## Picking from films that contain tellurium the crystal closest to a target ionisation energy

Question: which of 14 films that contain tellurium has an ionisation energy of 5.113 eV, within 0.070 eV? We calculate the ionisation energy with PBEsol in VASP, one candidate at a time. Known band gaps of the candidates, from earlier calculations:

| candidate | crystal structure | film | band gap (eV) |
|---|---|---|---|
| Zn3Te2Se(10-10) | – | 11 Å, Se at the surface | 1.5 |
| Cd2Pb3Te5(100) | C2/m | 19.2 Å | 0.4 |
| Na2CdSnTe4(100) | I-42m | 4.1 Å | 1.3 |
| Zn5TeSe2S2(100) | Imm2 | 6.0 Å | 1.4 |
| Ge4SnTe4Se(11-20) | R3m | 6.3 Å | 0.4 |
| AgIrTe4(010) | P2_1/c | 6.6 Å | 0.2 |
| Mg4TeS3(11-20) | P3m1 | 4.2 Å | 2.6 |
| YCuTe2(11-20) | P3m1 | 6.4 Å | 0.6 |
| Zn4TeS3(11-20) | P3m1 | 3.9 Å | 2.9 |
| Cs2Te(001) | Pnma | 11.4 Å | 1.7 |
| MgCd2Te2Se(010) | Cm | 6.7 Å | 1.8 |
| Hg2TeSe(11-20) | R3m | 4.5 Å | 1.2 |
| Bi2TeO2(101) | I4/mmm | 11.4 Å | 0.6 |
| PbTe(100) | NiAs type | 8.9 Å | 0.6 |

Among films that contain tellurium, a larger band gap has mostly gone with a higher ionisation energy in earlier results, so the search uses that.

We start with AgIrTe4(010), which gives 4.694 eV. Since that is too low, we pick a crystal with a larger band gap, namely Bi2TeO2(101) at 0.6 eV. It gives 3.958 eV. Bi2TeO2(101) went the wrong way, against the rule of thumb. The band gap does not decide everything. We continue. Since that is too low, we pick a crystal with a larger band gap, namely MgCd2Te2Se(010) at 1.8 eV. It gives 5.558 eV. Join the last two results with a straight line and the target falls at a band gap near 1.5 eV. We take Zn3Te2Se(10-10), with 1.5 eV, and get 5.426 eV. Since that is too high, we pick a crystal with a smaller band gap, namely Hg2TeSe(11-20) at 1.2 eV. It gives 5.158 eV. This is the crystal that was sought, with a value matching 5.113 eV.